## Choice of pressure for a target volume per atom in Sr2TiSnO6 (Pmm2)

The question is which pressure gives Sr2TiSnO6 (Pmm2) a volume per atom of 12.282 Å³, allowing a deviation of 0.030 Å³. I answer it with the unnamed plane-wave code, at the r2SCAN+D3(BJ)-ATM level. For this question I am restricted to runs at 0, 2.5, 5 and 7.5 GPa.

The run at 0 GPa comes first and gives 12.633 Å³. So far the result is too high. It is known that pressure lowers the volume per atom. This points me to 5 GPa, and that run gives 12.282 Å³. This meets the target of 12.282 Å³ within the tolerance, so no further run is needed.